At which strain along [001] under uniaxial stress does the maximum zone-centre phonon frequency without LO shift of SiGeSn2O8 (Cmmm) reach 798.1 cm⁻¹, within 0.5 cm⁻¹? Calculations with PBEsol in VASP are used to find out. For this, the options are -2.4, -1.2, 0, +1.2 and +2.4 %, with nothing outside that list.

Run one is at 0 % and comes out at 801.0 cm⁻¹.

Since the result is above the target and one run cannot show the way, the next run is at +2.4 %. It comes out at 796.0 cm⁻¹.

A straight line through the last two runs reaches the target at about +1.4 %. The nearest available setting is +1.2 %, which gives 798.4 cm⁻¹.

This is close enough to 798.1 cm⁻¹, and the search ends.